**Which of the crystals that contain sulfur has the wanted volume per atom**

Question: which of 15 crystals that contain sulfur has a volume per atom of 24.1 Å³, within 0.4 Å³? The volume per atom is calculated with rev-vdW-DF2 in VASP 6.6.1, one candidate at a time. Already known for every candidate is its mean atomic mass:

| candidate | structure | mean atomic mass (u) |
|---|---|---|
| GaSb3Te2SeS3 | Cm | 86.54 |
| Sn4TeSe2S | Pm | 99.06 |
| NaSbS2 | R-3m | 52.22 |
| Zr2Sn3Se5S5 | P3m1 | 72.92 |
| GeSeS | P3m1 | 61.22 |
| SnPb4Te4S | R3m | 149.00 |
| Au2C2SN2O | Pm | 61.75 |
| WMoSe3S | P3m1 | 91.46 |
| Nb2WMoS8 | P-6m2 | 60.17 |
| Pt2Se3S | P2_1/m | 109.86 |
| MgPbSeS | Pm | 85.63 |
| MgPb5Se2S4 | Amm2 | 112.21 |
| WMoS4 | P-6m2 | 68.01 |
| MnSnS3 | R3m | 53.97 |
| GeSnSb8S14 | P2/m | 67.26 |

In earlier results for crystals that contain sulfur, mean atomic masses and volumes per atom mostly rise together. A higher mean atomic mass thus suggests a larger volume per atom.

For Nb2WMoS8, the first candidate, the volume per atom is 18.5 Å³. The result is below the target. A higher mean atomic mass is needed, so Sn4TeSe2S (99.06 u) comes next and gives 28.2 Å³. Drawing a straight line through the last two results gives a mean atomic mass of about 82.62 u. The closest remaining crystal is MgPbSeS, at 85.63 u, with 24.8 Å³. The value exceeds the target, so the choice moves to a lower mean atomic mass. Zr2Sn3Se5S5 (72.92 u) gives 24.4 Å³. With this result the target 24.1 Å³ is met, and this crystal is the answer.